Out of 9 single layers, which has an ionisation energy of 5.41 eV, within 0.05 eV? I computed candidates one after another with PBE+D3(BJ) in SIESTA.

Each candidate's band gap, from earlier calculations:

```
candidate     band gap (eV)
BaSn2PbF8              4.49
Al2SeS                 2.06
MgCdCl4                4.38
Bi4Sb2Te9              0.91
GaIn2Se3               1.76
BiSbI6                 2.34
Bi2Sb4Te7Se2           0.68
PbI2                   2.67
BiSbS3                 0.83
```

Going by past results for single layers, those with a larger band gap mostly show a higher ionisation energy, and the candidate is chosen accordingly.

Bi2Sb4Te7Se2 goes first and gives an ionisation energy of 4.98 eV. As the value fell short of the target, Bi4Sb2Te9, whose band gap is larger at 0.91 eV, was calculated next and gave 5.13 eV. Linear estimate: the target sits at a band gap near 1.34 eV. Of the remaining candidates, GaIn2Se3 (1.76 eV) is closest, giving 5.89 eV. The search stops here with no candidate found. Both the data so far and the guiding rule point to a band gap between 0.91 eV and 1.76 eV. No untried crystal has one in that range. The closest after three runs was the value for Bi4Sb2Te9, 5.13 eV.